We want the mean nearest-neighbour distance of Zn4TeS3 (Cm) at 2.3946 Å, within 0.0020 Å, and need the biaxial strain in the (001) plane that gets us there. Method: PBE, program: CP2K. The available settings are limited to -3, -2, -1 and 0 %, and the answer must be sought among these.

We started at 0 % and got 2.4051 Å.
With the value too high and knowing that stretching a crystal usually moves its atoms apart, we step over to -2 %. That run gives 2.3838 Å.
Drawing a straight line through the last two points puts the target near -1.0 %. So next is -1 %: 2.3938 Å.
That is within the tolerance, so the search stops here after three runs.

Here are all the runs from above, in the order they were made:

| strain (%) | mean nearest-neighbour distance (Å) |
|---|---|
| 0 | 2.4051 |
| -2 | 2.3838 |
| -1 | 2.3938 |